The aim is to find, among 10 crystals of three elements, a crystal whose minimum direct gap comes to 1.27 eV within 0.20 eV. The minimum direct gap of one candidate at a time is calculated with B3LYP in the unnamed plane-wave code. The crystal structures used here had already been relaxed with PBE before these calculations were run. Each candidate's mean atomic mass was already known, and these values are collected below.

\begin{tabular}{lrr}
\hline
candidate & structure & mean atomic mass (u) \\
\hline
Na2WO4 & Cmcm & 42.0 \\
HfTiO4 & C2/m & 48.4 \\
InCuSe2 & I-42d & 84.1 \\
Y2Si2O7 & C2/m & 31.5 \\
NiCO3 & R-3c & 23.7 \\
CdSiO3 & Cm & 37.7 \\
Cu2GeS3 & Cc & 49.3 \\
HfSi6C7 & R3m & 30.8 \\
Zr3HfO8 & P-4m2 & 48.3 \\
SnSO & P2\_13 & 55.6 \\
\hline
\end{tabular}

The choice of candidates followed a trend seen in earlier results for crystals of three elements, where a higher mean atomic mass mostly comes with a smaller minimum direct gap.

The search begins with Zr3HfO8, and the calculation gives 6.06 eV. Being above the target, this calls for a higher mean atomic mass. The next candidate is therefore InCuSe2, whose mean atomic mass of 84.1 u leads to 0.86 eV. That result is too low, so the next candidate is a crystal with a lower mean atomic mass: SnSO, whose mean atomic mass is 55.6 u. It gives 1.17 eV. This crystal is therefore the one the search was looking for, found after three runs.